# Density of BeTe (wurtzite) as a function of biaxial strain in the (0001) plane

The biaxial strain in the (0001) plane at which the density of BeTe (wurtzite) equals 5.052 g/cm³, to within 0.010 g/cm³, is found by calculations in UPET 0.3.1 with PET-MAD-S 1.6. The calculations are restricted to the settings -1.5, -0.75, 0, +0.75 and +1.5 %.

At +1.5 %, the first run yields 4.867 g/cm³. The last result is too low, and stretching a crystal usually lowers its density. Accordingly, +0.75 % is tried next. It yields 4.927 g/cm³. Fitting a straight line to the last two runs gives roughly −0.81 %. The closest setting is −0.75 %, where the value is 5.051 g/cm³. This meets the target 5.052 g/cm³ within the tolerance. The search ends, having taken three runs.